# Share of Y replaced by Pb required for a specified density in YS (rock salt)

At which share of Y replaced by Pb does the density of YS (rock salt) come to 7.11 g/cm³, within 0.10 g/cm³? Calculations with PBEsol in Quantum ESPRESSO answer this. Calculations can be carried out for 0, 25, 50, 75 and 100 % only, and at no other setting.

The search starts at 100 %, which gives 7.75 g/cm³. The extreme setting used first gave a value above the target, so the search continues on one side only, with 75 %. The result is 7.10 g/cm³. The result meets the target of 7.11 g/cm³ within tolerance. The search ends after two runs.